# A target minimum direct gap among crystals that contain lithium

The question: which of 13 crystals that contain lithium has a minimum direct gap of 5.3 eV, within 0.1 eV? The minimum direct gap is calculated with PW91 in VASP, for one candidate at a time.

Each candidate's formation energy is already known from earlier work. Here they are.

| candidate | formation energy (eV/atom) |
|---|---|
| Na3LiBr4 (P-43m) | -1.625 |
| Li2TaNbSe6 (R3) | -0.775 |
| LiNbF6 (R-3) | -3.210 |
| KLiTaNbO6 (R3) | -2.675 |
| NaLiTaNbO6 (R3) | -2.701 |
| Li2TaNbO6 (R3) | -2.690 |
| Li3GaPbTe4 (P-43m) | -0.531 |
| KLiO (half-Heusler) | -1.114 |
| Li2TaNbS6 (R3) | -0.965 |
| Li3AuO (Pm-3m) | -1.265 |
| SrLi3GaTe4 (P-43m) | -0.756 |
| LiTaNbHO6 (R3) | -2.329 |
| Na3LiI4 (P-43m) | -1.350 |

Earlier results for crystals that contain lithium show a pattern. Those with a higher formation energy mostly have a smaller minimum direct gap. This guides our choice.

The first candidate is KLiTaNbO6. Its minimum direct gap comes out at 2.7 eV.

The result is below the target. We move to LiNbF6, with a lower formation energy of -3.210 eV/atom. Its result is 5.3 eV.

LiNbF6 meets the target with 5.3 eV. The search took two runs.